The goal: among 11 crystals of space group I-4m2, find a formation energy of 0.83 eV/atom. Within 0.10 eV/atom is fine. The formation energy comes from r2SCAN+rVV10, run in VASP, candidate by candidate. What we know going in is the mean atomic mass of every candidate:

```
candidate,mean atomic mass (u)
ZrTiO4,33.8
Ge2Pb3C,129.8
GeBi2Se4,115.2
TlAgSe2,117.5
LaNbSiGeO8,38.4
Sc2GeTe4,96.1
Ge2CO2,37.9
ZrGeO4,38.0
GeSb2S4,63.5
TaCoNiSi2,70.9
AlB2PN2,17.9
```

In crystals of space group I-4m2, earlier results link the two. A higher mean atomic mass mostly means a higher formation energy. We let that steer the choice.

We start with TaCoNiSi2. Its formation energy comes out at −0.47 eV/atom.

Too low. So next we want a higher mean atomic mass. That's GeBi2Se4, at 115.2 u. It gives −0.25 eV/atom.

Below target. Next is Ge2Pb3C, whose mean atomic mass is higher, at 129.8 u. We get 0.78 eV/atom.

That is within the tolerance of the target. So we have found it, after three runs.